## Target band gap of Al4GaAs5 (I-4): search over share of As replaced by P

Sought: the share of As replaced by P that gives Al4GaAs5 (I-4) a band gap of 2.102 eV, within 0.006 eV. All runs were made with HSE06@PBE in GPAW. The structures used here were obtained beforehand by relaxation with PBEsol. No settings other than 0, 20, 60, 80 and 100 % were considered in the calculations.

First, a run at 60 % is performed, giving 2.175 eV. As the value is too high and a single run gives no direction, a further run at 80 % is required. It gives 2.246 eV. As the last step led away from the target, 20 % is tried instead, on the other side, giving 2.104 eV. The deviation from the target is within the tolerance. The search was therefore closed.

In the table below, the runs described above are given in chronological order.

| share replaced (%) | band gap (eV) |
|---|---|
| 60 | 2.175 |
| 80 | 2.246 |
| 20 | 2.104 |